# Search over pressure for a given band gap of Sc2Ge2Te3S2 (Cm)

This section determines, by r2SCAN+rVV10 calculations in VASP, the pressure that brings the band gap of Sc2Ge2Te3S2 (Cm) to 0.712 eV with a tolerance of 0.020 eV. Prior to these calculations, all structures had been relaxed using r2SCAN. Only the settings 0, 1.5, 3 and 6 GPa are available for these runs.

A first calculation at 3 GPa returns 0.598 eV.

Too low so far. A second run, needed to establish the direction, is made at 6 GPa and returns 0.422 eV.

The last two points, joined by a straight line, meet the target at around 1.1 GPa. Taking the nearest available setting, 1.5 GPa, the result is 0.716 eV.

This is within tolerance of the target, so the search ends here.